### Determination of the pressure at which Ga3InSe2S2 (P3m1) attains a specified lattice parameter a

This entry documents a search for the pressure at which Ga3InSe2S2 (P3m1) attains a lattice parameter a of 3.66 Å (tolerance 0.01 Å), using PBE+D3(BJ) in VASP. Results exist for the settings 0, 1, 2, 3 and 4 GPa only. Intermediate settings were not computed.

At 1 GPa, the initial calculation yields 3.72 Å. As pressure usually shortens the lattice parameters, and the value obtained so far was too high, the search continued with 2 GPa. The result was 3.70 Å. On a straight line through the last two results, the target lies at approximately 4.0 GPa. At 4 GPa, the closest available setting, the value is 3.66 Å. The search therefore ends, having required three runs in total.

For reference, every run described above is collected in the table below, in chronological order.

```
pressure (GPa)  a (Å)
1                3.72
2                3.70
4                3.66
```